Which of these 11 films that contain phosphorus has an electron affinity of 3.4 eV, give or take 0.1 eV? We work through them one by one with HSE06 runs in VASP. Structures come from an earlier relaxation with r2SCAN.

From earlier calculations we already know the band gap for every candidate. Here they are:

```
candidate	crystal structure	film	band gap (eV)
AlGa3PN3(010)	Cm	5.0 Å	2.4
B3P2N(100)	Imm2	9.0 Å	2.0
ZnIn4P4S(11-20)	R3m	4.1 Å	2.5
OsP2(010)	Pnnm	5.9 Å	0.9
In5AsP3N(010)	Imm2	6.1 Å	0.7
Al5SbAs3P(11-20)	R3m	6.1 Å	0.8
MgGeP2(010)	Pna2_1	16.3 Å	2.1
Al4GaAsP4(11-20)	R3m	5.8 Å	1.1
AlInP2(100)	Pmn2_1	8.0 Å	2.7
Al5SbAs2P2(010)	Imm2	6.0 Å	0.4
AlIn2P2N(11-20)	P3m1	7.7 Å	1.6
```

Earlier work on films that contain phosphorus suggests a rule of thumb: where the band gap is larger, the electron affinity is mostly smaller. We follow it here.

We started with B3P2N(100). Its electron affinity comes out at 4.2 eV.

Since the value exceeds the target, the next candidate is ZnIn4P4S(11-20), whose band gap is larger at 2.5 eV. Its result is 3.4 eV.

This is the crystal we were looking for, found after two runs.